Screening sheets that contain tin by electron affinity

Among 10 sheets that contain tin, the aim is one with an electron affinity of 5.39 eV, within 0.10 eV. Candidates are calculated one after another with r2SCAN in VASP. Structure relaxation was done earlier, with r2SCAN+D3(BJ). Previous calculations provide the band gap for all candidates, as follows:

| candidate | form | band gap (eV) |
|---|---|---|
| HfSn2S6 | single layer | 1.41 |
| Sn3Se4S2 | 2 layers | 1.15 |
| SnO2 | 3 layers | 2.83 |
| SnSeS | single layer | 1.29 |
| SnPbI6 | single layer | 1.12 |
| GeSn2Se6 | 2 layers | 0.59 |
| SnO | single layer | 3.42 |
| TiSn2S6 | 2 layers | 0.85 |
| SnH4N2F2 | single layer | 4.34 |
| ZrSnS4 | single layer | 0.64 |

For sheets that contain tin, earlier results show a smaller electron affinity mostly in those with a larger band gap. The search follows this. Sn3Se4S2 comes first. The calculation gives 5.24 eV. Since the value is too low, the next choice is SnPbI6, whose band gap is smaller at 1.12 eV. The result is 5.33 eV. So this crystal is the one that was wanted, and no further candidates need to be checked.